The task is to find the strain along [0001] under uniaxial stress at which Cd (hcp) has a density of 9.006 g/cm³, within 0.010 g/cm³. The runs use PBEsol in SIESTA 5.4.2. At settings other than -0.8, 0, +0.8 and +1.6 %, no runs are possible.

Run one is made at 0 % and gives 8.981 g/cm³.

The value so far is too low. Since stretching a crystal usually lowers its density, the next setting is −0.8 %, which gives 9.030 g/cm³.

Final answer: none of the settings works. The results for −0.8 % and 0 %, two neighbouring settings, bracket the target of 9.006 g/cm³, but both lie outside the tolerance. The best is −0.8 %, with 9.030 g/cm³. Linear interpolation reaches the target at roughly −0.41 %.